Screening crystals that contain copper for a target volume per atom

The question is which of 12 crystals that contain copper reaches a volume per atom of 13.289 Å³, within 0.300 Å³. Each candidate is calculated in turn, with MACE-MPA-0 in MACE. The candidates, with their known mean atomic mass:

```
candidate           mean atomic mass (u)
ZnCdCu8O10 (R-3m)                   42.3
CoCu (NiAs type)                    61.2
NiCu3Pt2 (P-3m1)                   106.6
FeCuC2O6 (R-3)                      23.9
Sr2CuSeO6 (I4/m)                    41.4
Zn2CdCuO4 (P3m1)                    46.3
RbHfCu3Se4 (P-43m)                  85.6
Al3In2CuO8 (Cm)                     35.9
TiAlCu2 (P4/mmm)                    50.5
CaCu3Ru4O12 (Im-3)                  41.3
BeCuS2 (P-4m2)                      34.2
CuAgH2O2 (P-4m2)                    34.2
```

For crystals that contain copper, earlier results link mean atomic mass and volume per atom. A higher mean atomic mass mostly comes with a larger volume per atom. The choice below follows this.

The search starts with RbHfCu3Se4. Result: 28.098 Å³.

The result is too high. Next is a crystal with a lower mean atomic mass: FeCuC2O6, with 23.9 u. It gives 9.985 Å³.

A straight line through the last two results puts the target at a mean atomic mass of about 35.2 u. Of the candidates left, Al3In2CuO8 comes nearest with 35.9 u, and it gives 11.366 Å³.

A linear estimate places the target near a mean atomic mass of 52.6 u. The next candidate is TiAlCu2 (50.5 u), the closest of those remaining, with a result of 13.678 Å³.

A straight line through the last two results puts the target at a mean atomic mass of about 48.0 u. Closest among those left is Zn2CdCuO4 (46.3 u), which gives 13.277 Å³.

This is the crystal we were looking for. No further candidate is needed.